**Which strain along [1-100] under uniaxial stress gives Cd8SeS7 (P3m1) the volume per atom we want?**

I want the volume per atom of Cd8SeS7 (P3m1) to come to 25.392 Å³, within 0.030 Å³, and I search for the strain along [1-100] under uniaxial stress that achieves this with Stillinger-Weber calculations in LAMMPS 22 Jul 2025. For this exercise, runs are possible at 0, +1.5, +3 and +4.5 % only.

At 0 %, the first result is 25.177 Å³.

The value so far is too low. Since stretching a crystal usually gives it more volume, I know which side to search on, and I try +1.5 % next. It gives 25.391 Å³. That is close enough to 25.392 Å³, and the search ends.